## Matching a required ionisation energy within a set of films that contain oxygen

We now seek, among 13 films that contain oxygen, a crystal with an ionisation energy of 5.799 eV, allowing 0.200 eV. The ionisation energy is obtained with optB88-vdW in SIESTA 5.4.2 for one candidate after another. The table below lists the band gap of each candidate, as known from earlier calculations.

| candidate | crystal structure | film | band gap (eV) |
|---|---|---|---|
| ZnO(10-10) | wurtzite | 8.5 Å | 1.28 |
| SiO2(100) | P4_2/mnm | 10.6 Å | 4.37 |
| ZrO2(001) | I4_1/amd | 5.3 Å | 3.40 |
| MgZn3O4(10-10) | – | 11 Å, Mg at the surface | 1.38 |
| Sr2PdO3(001) | – | 13 Å, Sr at the surface | 0.25 |
| Zn3CdO4(10-10) | – | 11 Å, Cd at the surface | 0.51 |
| Rh2O3(0001) | R-3c | 9.2 Å | 0.44 |
| CuAgO(100) | P4_322 | 4.4 Å | 0.25 |
| HfO2(010) | P2_12_12 | 7.7 Å | 2.23 |
| CdSnO3(100) | C2/m | 5.8 Å | 1.00 |
| SrCaPdO3(001) | – | 13 Å, Ca at the surface | 0.51 |
| Cd2SnO4(010) | Pbam | 10.1 Å | 0.62 |
| BaSrPdO3(001) | – | 13 Å, Ba at the surface | 0.18 |

In earlier results for films that contain oxygen, the crystals whose band gap is larger mostly have an ionisation energy that is higher. This trend guides the choice.

We begin with SiO2(100) and obtain 8.793 eV. The result lies above the target. We therefore turn to a crystal with a smaller band gap, namely HfO2(010) (2.23 eV), and obtain 3.857 eV. Joining the last two results by a straight line, we expect the target at a band gap of about 3.07 eV. Among those left, ZrO2(001) (3.40 eV) is nearest and gives 5.855 eV. This crystal satisfies the search, which ends here after three runs.